Calculations with HSE06+D3(BJ), performed in VASP, are used to determine the thickness of a film with (001) faces at which the minimum direct gap of MgF2 (rutile) equals 8.072 eV to within 0.008 eV. Structural relaxation was carried out beforehand with a different method, PBEsol. Calculations are available only at the following settings: 4.6, 7.6, 10.7 and 13.7 Å.

The initial setting is 7.6 Å. This gives 7.983 eV. The value is too low. Since one run alone does not indicate the direction, a further calculation is performed at 13.7 Å. It yields 8.074 eV. With this result inside the tolerance, the search is complete after two runs.